The aim is to find the strain along [11-20] under uniaxial stress at which Sn3N4 (P6_3/m) has a volume per atom of 17.20 Å³, within 0.01 Å³. Each run is a PBE calculation in VASP. The choice of setting is restricted to -1.5, -0.75, 0, +0.75 and +1.5 %.

The search begins at -0.75 %, which gives 17.13 Å³. Value too low. The correction follows from the fact that stretching a crystal usually gives it more volume, so 0 % is run next and gives 17.17 Å³. A linear estimate from the last two runs puts the target near +0.56 %. The next run is at +0.75 %, the closest setting available, and gives 17.20 Å³. This matches the target within tolerance. Three runs in total.